This section searches for the strain along [100] under uniaxial stress that gives SiGeO4 (Cmmm) a mean nearest-neighbour distance of 1.815 Å, within 0.002 Å, using PBE in VASP. The workflow can run calculations only at -2.4, -1.2, 0, +1.2 and +2.4 %.

A first run at -2.4 % yields 1.804 Å.

The current value is too low. Since stretching a crystal usually moves its atoms apart, the next setting has to lie on the side that corrects this, which is -1.2 %. It gives 1.814 Å.

With that, the target is reached within the tolerance and the workflow stops.